The aim was to find the strain along [110] under uniaxial stress at which WO3 (P4/ncc) has a band gap of 1.023 eV, to within 0.040 eV, using AM05 calculations in SIESTA. The available runs are restricted to -3, -1.5, 0, +1.5 and +3 %, and intermediate settings were not computed.

A first calculation at −3 % yields 1.102 eV. With the first run at an extreme setting giving too high a value, there was only one way to go, and 0 % was run next, giving 0.877 eV. The last two runs, joined by a straight line, suggest roughly −1.9 %, and the nearest setting we could use, −1.5 %, yields 1.000 eV. The result falls within the tolerance, so no further runs are needed. In total the search took three runs.